## Screening crystals that contain chlorine for a target minimum direct gap

Which of 10 crystals that contain chlorine has a minimum direct gap of 3.84 eV, within 0.20 eV? We calculate the minimum direct gap one candidate at a time with HSE06@PBE in GPAW. Before these calculations, each structure was relaxed with r2SCAN+D3(BJ).

The table gives the known mean atomic mass of every candidate.

| candidate | mean atomic mass (u) |
|---|---|
| HCl (I4mm) | 18.23 |
| SnCl4 (P2/c) | 52.10 |
| HfCl4 (P2/c) | 64.06 |
| Bi2Se2ICl (Pmn2_1) | 123.04 |
| HgCl (I4/mmm) | 118.02 |
| Hg3Bi2S2Cl8 (C2/m) | 91.16 |
| MgCl2 (CdI2 type) | 31.74 |
| BeCl2 (Ibam) | 26.64 |
| Se3Cl2 (P2_1/c) | 61.56 |
| BiTeCl (P6_3mc) | 124.01 |

Guided by earlier results, in which crystals that contain chlorine with a higher mean atomic mass mostly show a smaller minimum direct gap, the search proceeds accordingly. HCl is tried first, with a minimum direct gap of 6.74 eV. Too high. A higher mean atomic mass is needed, so Se3Cl2 (mean atomic mass 61.56 u) is calculated, giving 2.40 eV. Joining the last two results by a straight line gives a mean atomic mass of about 47.18 u for the target. SnCl4, with 52.10 u, is nearest and gives 3.76 eV. This crystal fulfils the requirement, and the search is complete after three runs.